Target: an effective electron mass of 0.06 mₑ, within 0.01 mₑ. The candidates are 8 crystals of space group P6_3/mmc. Their effective electron mass is calculated one by one with PBE in ABINIT. The band gap of every candidate is known from earlier calculations. It is listed below.

| candidate | band gap (eV) |
|---|---|
| Na3Sb | 0.4 |
| Al5C3N | 1.4 |
| Li3N | 1.2 |
| NaLiS2 | 0.9 |
| Li3Sb | 0.5 |
| LuGaO3 | 2.2 |
| Li3P | 0.7 |
| Li3As | 0.6 |

Among crystals of space group P6_3/mmc, a larger band gap mostly goes with a larger effective electron mass. Earlier results show this. The choice of candidate follows from it.

1. The opening candidate is Li3N, with a result of 0.34 mₑ.
2. That is too high. The next candidate has a smaller band gap. It is Na3Sb, with a band gap of 0.4 eV. It gives 0.06 mₑ.

It matches the target of 0.06 mₑ. The search stops after two runs.